### A screen of crystals of space group Cm that contain sulfur by bulk modulus

This page records a search among 10 crystals of space group Cm that contain sulfur for a bulk modulus of 62.0 GPa (tolerance 0.7 GPa). Each candidate was calculated individually with Stillinger-Weber as implemented in LAMMPS. For each candidate, the mean nearest-neighbour distance has already been calculated. These values are collected below.

| candidate | mean nearest-neighbour distance (Å) |
|---|---|
| ZnCd4Se3S2 | 2.501 |
| Zn2SeS | 2.384 |
| Cd5HgTe5S | 2.709 |
| ZnCd2Hg2S5 | 2.457 |
| Cd6TeSe3S2 | 2.584 |
| Cd2SeS | 2.552 |
| Hg2SeS | 2.562 |
| Cd7HgS8 | 2.527 |
| Zn4CdTe2Se2S | 2.477 |
| Cd10Se9S | 2.600 |

The selection is guided by earlier results for crystals of space group Cm that contain sulfur: in these, a larger mean nearest-neighbour distance mostly goes with a lower bulk modulus.

For Zn4CdTe2Se2S, the first candidate, the calculated bulk modulus is 72.6 GPa. As the result exceeds the target, the search moves to a larger mean nearest-neighbour distance. The next candidate, Cd6TeSe3S2 (2.584 Å), yields 53.9 GPa. Linear estimate from the last two results: a mean nearest-neighbour distance of about 2.538 Å. The closest remaining candidate is Cd7HgS8, at 2.527 Å. It gives 61.9 GPa. The result falls within the tolerance, so this crystal is the one that was looked for, and the search ends after three runs.